For BaHfGa2O6 (I-42m), I searched for the pressure that gives a change in volume per atom of -4.0 % within 0.1 %, using calculations with PET-OMat-S in UPET. My calculations are limited to the settings 1.5, 3, 4.5 and 6 GPa.

For a starting point I chose 4.5 GPa. This gave -3.1 %. The value was above the target, but with only one run I did not know in which direction to change the setting. I therefore tried 1.5 GPa next and got -1.1 %. A straight line through the last two runs reaches the target at about 5.8 GPa. The nearest setting I could use was 6 GPa, and it gave -4.0 %. Because this result is within the tolerance of the target, I did not need any further runs.